Selection of crystals that contain gallium with a given band gap

Among 13 crystals that contain gallium, a crystal with a band gap within 0.10 eV of 1.57 eV is sought. Each candidate is calculated in turn with rVV10, using VASP 6.6.1. The structures used here had been relaxed with PBEsol in a previous step. The table below gives the known mean atomic mass of every candidate.

```
candidate	mean atomic mass (u)
Ga3Au (P6_3/mmc)	101.5
Al4GaSb5 (R3m)	78.6
Sc5GaN6 (P2/m)	31.5
Al4GaAs5 (R3m)	55.2
GaGe (wurtzite)	71.2
Al2GaBN4 (I-42m)	23.8
Al4GaP5 (R3m)	33.3
AlGa2N3 (I-4m2)	34.7
Sc2GaInSe6 (R3)	74.8
GaAu (Pnma)	133.3
GaAuTeSe (R3m)	118.3
AlGaIn2As4 (I-4)	78.3
MnGaFe2 (Heusler)	59.1
```

For crystals that contain gallium, earlier results indicate that the band gap is mostly smaller where the mean atomic mass is higher. The choice of candidates follows this. A first calculation for GaGe gives 0.00 eV. The result falls short of the target. The next candidate therefore has a lower mean atomic mass: Al2GaBN4 (23.8 u), which gives 3.22 eV. A linear estimate from the last two results places the target near a mean atomic mass of 48.1 u. The closest remaining candidate is Al4GaAs5, at 55.2 u, with 1.15 eV. This lies below the target. With its lower mean atomic mass of 33.3 u, Al4GaP5 is calculated next and gives 1.57 eV. The crystal matches the target value 1.57 eV within the tolerance, which ends the search.